Selection by minimum direct gap among crystals that contain aluminium

Among 16 crystals that contain aluminium, a crystal with a minimum direct gap of 4.3 eV is sought, within a tolerance of 0.1 eV. Each candidate is calculated in turn, with LDA in GPAW 26.7.0. All calculations start from geometries relaxed with PBE. The candidates and their known values of the mean atomic mass are listed below.

| candidate | mean atomic mass (u) |
|---|---|
| SrAl2SnO6 (R32) | 36 |
| Al10SbAsP8 (Pm) | 36 |
| YAl2N3 (Cm) | 31 |
| AlGaInP3 (Imm2) | 51 |
| Al3SbAsP (P3m1) | 51 |
| AlAgTe2 (I-42d) | 98 |
| AlGa5As5P (Pm) | 65 |
| Sr2AlSbO6 (Fm-3m) | 42 |
| YAlInN3 (P3m1) | 45 |
| AlGaO3 (Pnma) | 29 |
| YAlB2N4 (Pm) | 24 |
| AlGa4P5 (Cm) | 46 |
| AlGa4As5 (Cm) | 68 |
| AlGa4N5 (Cm) | 38 |
| AlGaIn2N4 (Cm) | 48 |
| NaAlH4 (I4_1/a) | 9 |

Among crystals that contain aluminium, a higher mean atomic mass has in earlier results mostly gone with a smaller minimum direct gap, and the selection is made accordingly. The search began with AlAgTe2. Its minimum direct gap came out as 0.8 eV. The value lies below the target. The next calculation was for YAl2N3, which has a lower mean atomic mass (31 u), and the result was 2.5 eV. The result falls short of the target. The next candidate is therefore NaAlH4, whose mean atomic mass is lower at 9 u. Its result was 4.3 eV. The result matches the target of 4.3 eV, so this is the crystal that was looked for. The search took three runs.